We used UPET with PET-OMat-S+D3(BJ) to work out which share of Se replaced by S gave GaIn3Se4 (Pm) a lattice parameter a of 6.8288 Å, allowing 0.0100 Å either way. Only the settings 0, 25, 50, 75 and 100 % are admissible for the calculations.

Our first try was at 50 %, which came out at 6.7366 Å.

The value so far was too low. One point could not tell us the direction, so a second run at 75 % was needed, and it gave 6.6782 Å.

We drew a straight line through the last two points, which hit the target near 11 %. We ran at 0 %, the closest setting we had, and got 6.8960 Å.

Joining the last two results with a straight line pointed to about 23 % for the target. The run at 25 %, the nearest available setting, gave 6.8224 Å.

That fell inside the tolerance, and we were done after four runs.

Here are all the runs we just went through, in the order we did them.

```
share replaced (%)   a (Å)
50                  6.7366
75                  6.6782
0                   6.8960
25                  6.8224
```